The volume per atom of Ga4B3P7 (Cm) and the strain along [001] under uniaxial stress needed to reach a given value

For Ga4B3P7 (Cm), we look for the strain along [001] under uniaxial stress that brings the volume per atom to 16.246 Å³, allowing a deviation of 0.020 Å³, and we do so by running PET-OMAD-S calculations in UPET 0.3.1. In answering this, we are restricted to the settings at which a run can be made, namely -1.5, 0, +1.5 and +3 %.

The search opens with a run at +1.5 %, which gives 16.097 Å³.

We know that stretching a crystal usually gives it more volume. With the current value too low, this points us toward +3 %, and the run there gives 16.247 Å³.

Since this is within the tolerance of the target, the search ends at this point.